### Tuning the minimum direct gap of GaIn3S4 (single layer) through the biaxial strain in its plane

For GaIn3S4 (single layer), the minimum direct gap is to be brought to 1.96 eV, within 0.02 eV, by varying the biaxial strain in its plane. Calculations with PBE in VASP supply the values. All structures had been relaxed with PBEsol before these calculations. Runs can be performed at -1, -0.5, 0, +0.5 and +1 % and at no other settings.

Run one is made at 0 % and gives 2.14 eV.
A second point is needed, as the first is too high and says nothing about the trend. At +1 % the value is 1.96 eV.
With the target at 1.96 eV, the result falls within the tolerance. The search therefore stops.